**Matching a target lattice parameter a within a set of crystals with the rock-salt structure**

To find a crystal with a lattice parameter a of 6.076 Å (tolerance 0.030 Å) among 10 crystals with the rock-salt structure, we calculated candidates individually with PBE+D3(BJ) in GPAW 26.7.0.

Already known for all candidates, the mean atomic mass is shown below.

```
candidate	mean atomic mass (u)
LaS	85.48
BiSe	143.98
GaS	50.89
LaSb	130.34
CdS	72.23
GaSe	74.35
AuBr	138.44
GeC	42.32
GaTe	98.66
AgBr	93.89
```

In earlier results for crystals with the rock-salt structure, those with a higher mean atomic mass were mostly found to have a larger lattice parameter a, and the candidates were selected accordingly.

1. We began with GaTe, whose lattice parameter a comes out as 5.807 Å.
2. Next, AuBr was chosen for its higher mean atomic mass of 138.44 u, since the previous value was too low. It yields 5.706 Å.
3. Contrary to expectation, AuBr brought the result further away. Other factors besides the mean atomic mass play a role, and the search goes on. With the value below the target, we turned to BiSe, whose mean atomic mass is higher at 143.98 u, giving 6.071 Å.

BiSe meets the target with 6.071 Å, after three runs.